## Reaching a chosen volume per atom in ZrHfO4 (P-4m2) by adjusting biaxial strain in the (001) plane

The question here concerns ZrHfO4 (P-4m2): what biaxial strain in the (001) plane brings its volume per atom to 11.47 Å³, give or take 0.03 Å³? Calculations with PBE, carried out in SIESTA, provide the answer. The calculations, however, can only be carried out at 0, +1, +2 and +3 %, and at no other settings.

The first run, at +3 %, gives 12.05 Å³.

The result up to this point is too high. It is known that stretching a crystal usually gives it more volume, so the setting has to be shifted accordingly, and with +2 % the calculation gives 11.87 Å³.

If the last two results are joined by a straight line, the target falls at about -0.2 %. The closest setting on offer is 0 %, which gives 11.49 Å³.

This meets the target of 11.47 Å³ within the tolerance, and so the search is finished.